Locating the biaxial strain in the (11-20) plane that gives ZrB2 (P6/mmm) a chosen electron mean free path at 300 K

Calculations with r2SCAN, run in the unnamed code, are used to find the biaxial strain in the (11-20) plane at which ZrB2 (P6/mmm) has an electron mean free path at 300 K of 51.51 nm to within 0.30 nm. The choice of setting is confined to -2.4, -1.6, -0.8 and 0 %.

A first run at 0 % yields 47.66 nm. Too low at the first, end-of-range setting. That leaves settings on one side only. The next, -1.6 %, gives 51.64 nm. That meets the target of 51.51 nm within the tolerance, and the search stops after two runs. An exact value of 51.51 nm would lie at roughly -1.548 %, interpolated between runs.